Matching a required minimum direct gap within crystals of space group Pm

Target: minimum direct gap of 0.77 eV (tolerance 0.04 eV). Candidates: 11 crystals of space group Pm. Method: optB88-vdW, CP2K, one candidate per run. Earlier calculations give the following mean nearest-neighbour distance for each candidate.

```
candidate,mean nearest-neighbour distance (Å)
Hf5GeN8,2.0022
Pb4TeSeS2,2.9310
Pb4TeSe2S,2.9676
GeSn3Se3S5,2.6077
WMoBr4O4,2.0628
HfSiGe3SnN8,1.8528
ZrSiGe3SnN8,1.8560
PtSn3Se3S5,2.5809
W2Mo2TeSe7,2.5776
GeSn5N8,2.0043
AlGaIn2N4,1.9940
```

Among crystals of space group Pm, a larger mean nearest-neighbour distance has mostly gone with a smaller minimum direct gap in earlier results, and the search uses this.

The first candidate is GeSn5N8. Its minimum direct gap is 0.18 eV.

This is too low, so a crystal with a smaller mean nearest-neighbour distance is next: HfSiGe3SnN8, with 1.8528 Å. It gives 1.42 eV.

Linear estimate from the last two results: mean nearest-neighbour distance ≈ 1.9322 Å. Nearest remaining candidate: AlGaIn2N4 (1.9940 Å), result 0.74 eV.

The result matches 0.77 eV, so this crystal is the one sought. The search ends after three runs.